At what pressure does Rb2BrF (P4/mbm) get a density of 3.379 g/cm³, within 0.060 g/cm³? Calculations with PBE in CP2K answer that. The available runs are at 0, 2, 4 and 8 GPa, and computing at any other setting was not possible.

I began at 8 GPa and got 4.584 g/cm³. So far the result is too high, and pressure raises the density. That points to 2 GPa, and running it gave 3.830 g/cm³. A straight line through the last two runs reaches the target at about -1.6 GPa. The nearest available setting is 0 GPa, which gives 3.407 g/cm³. That matches 3.379 g/cm³ within tolerance, so the search is done.